Using PET-OMat-S in UPET, runs at several settings of pressure are made until the density of MgSnTeS (P4/mmm) lies within 0.009 g/cm³ of 4.859 g/cm³. At settings other than 0, 0.5, 1, 1.5 and 2 GPa, no runs are possible.

Run one is made at 0 GPa and gives 4.812 g/cm³.

So far the result is too low, and pressure raises the density. This points to 1 GPa as the next setting. It gives 4.908 g/cm³.

Drawing a straight line through the last two results puts the target at about 0.49 GPa, so 0.5 GPa is run next and gives 4.861 g/cm³.

This is within the tolerance, so the search ends here.

Listed below, in order of execution, are the runs described so far.

| pressure (GPa) | density (g/cm³) |
|---|---|
| 0 | 4.812 |
| 1 | 4.908 |
| 0.5 | 4.861 |